### Searching crystals that contain palladium for a chosen maximum zone-centre phonon frequency without LO shift

We search among 11 crystals that contain palladium for one with a maximum zone-centre phonon frequency without LO shift of 355.7 cm⁻¹. A difference of 7.0 cm⁻¹ is allowed. Each candidate is calculated in turn with PET-OMAD-S in UPET. Below is the mean nearest-neighbour distance of each candidate, as found in earlier calculations.

```
candidate          mean nearest-neighbour distance (Å)
LiCuPd2 (Heusler)                                2.557
Co3PdSi4 (R3)                                    2.325
AgAuPd6Sn4 (C2/m)                                2.709
InPd3 (I4/mmm)                                   2.772
SrPd2Si2 (I4/mmm)                                2.623
SrCuPdGe2 (I-4m2)                                2.644
ZnAl2Pd (Heusler)                                2.657
LiPdRhBi (F-43m)                                 2.750
PdSeS (Pca2_1)                                   2.275
TaPd2 (I4/mmm)                                   2.722
TaPd2 (Immm)                                     2.761
```

Among crystals that contain palladium, a larger mean nearest-neighbour distance mostly goes with a lower maximum zone-centre phonon frequency without LO shift. Earlier results show this. It guides our choice.

The search begins with ZnAl2Pd, which gives 240.1 cm⁻¹. The value is below the target. Next comes LiCuPd2, whose mean nearest-neighbour distance is smaller at 2.557 Å. The result is 389.3 cm⁻¹. The straight line through the last two results reaches the target at a mean nearest-neighbour distance of about 2.580 Å, and SrPd2Si2 (2.623 Å) is closest among those left. It gives 316.0 cm⁻¹. The search is over, and it found nothing. By the results and the search rule, the mean nearest-neighbour distance of the wanted crystal should be between 2.557 Å and 2.623 Å. No untried candidate has a value there. The best result was that of LiCuPd2, which gave 389.3 cm⁻¹.